The task is to find, among 11 crystals of three elements, a crystal with a minimum direct gap of 7.867 eV, give or take 0.200 eV. Calculations with M06-2X, carried out in VASP, are made for one candidate after another. Before these calculations, the crystal structures had been relaxed with a different method, namely r2SCAN. The mean atomic mass is already known for every candidate, and the table below lists it.

```json
[
  {"candidate": "ZnGeN2 (Pna2_1)", "mean atomic mass (u)": 41.5},
  {"candidate": "Al5GaN6 (P3m1)", "mean atomic mass (u)": 24.1},
  {"candidate": "WSnO5 (C2)", "mean atomic mass (u)": 54.6},
  {"candidate": "Zn3Se2S (P3m1)", "mean atomic mass (u)": 64.4},
  {"candidate": "Cd3Se2S (P3m1)", "mean atomic mass (u)": 87.9},
  {"candidate": "Al5GaAs6 (P3m1)", "mean atomic mass (u)": 54.5},
  {"candidate": "Al5GaSb6 (P3m1)", "mean atomic mass (u)": 77.9},
  {"candidate": "AlB2N3 (P3m1)", "mean atomic mass (u)": 15.1},
  {"candidate": "AlAgO2 (P6_3/mmc)", "mean atomic mass (u)": 41.7},
  {"candidate": "Al5GaP6 (P3m1)", "mean atomic mass (u)": 32.5},
  {"candidate": "Hg3Se2S (P3m1)", "mean atomic mass (u)": 132.0}
]
```

The choice of candidates is guided by what earlier results show for crystals of three elements, namely that those with a higher mean atomic mass mostly have a smaller minimum direct gap.

1. Taking ZnGeN2 first, we obtain 6.757 eV.
2. Because the last value is too low, the next candidate should have a lower mean atomic mass. Al5GaN6, at 24.1 u, is chosen and yields 7.806 eV.

This crystal is therefore the one the search was looking for.